Matching a wanted Debye temperature within crystals that contain cadmium

The task is to find, among 10 crystals that contain cadmium, a crystal with a Debye temperature of 272 K to within 5 K. Each candidate is calculated in turn with SevenNet-l3i5 in SevenNet 0.13.0.

The candidates and their volumes per atom, known from earlier calculations, are listed below.

```
candidate,volume per atom (Å³)
Cd2Cu2SeS3 (Cm),22.504
CdSe (zinc blende),29.936
CdBiO3 (R3),15.149
MgZnCd2Te4 (P3m1),34.290
ZnCd2Te3 (I-4m2),34.025
Zn2CdSnO4 (P1),14.858
MgCdO2 (P4/mmm),12.006
Cd6Te3Se2S (Cm),32.361
MnCdS2 (P-3m1),19.428
ZnCdO2 (Pmc2_1),14.597
```

For crystals that contain cadmium, earlier results indicate that the Debye temperature is mostly lower where the volume per atom is larger, and the search made use of this. The first calculation, for Cd2Cu2SeS3, yields 187 K. This is too low, so a crystal with a smaller volume per atom comes next: ZnCdO2, whose volume per atom is 14.597 Å³. It gives 291 K. The straight line through the last two points reaches the target at a volume per atom near 16.042 Å³, and CdBiO3, whose volume per atom of 15.149 Å³ is closest among those left, yields 262 K. Since the result lies below the target, we turn to a crystal with a smaller volume per atom, namely Zn2CdSnO4 (14.858 Å³), which yields 271 K. That places it within the tolerance, and the search concludes after four runs.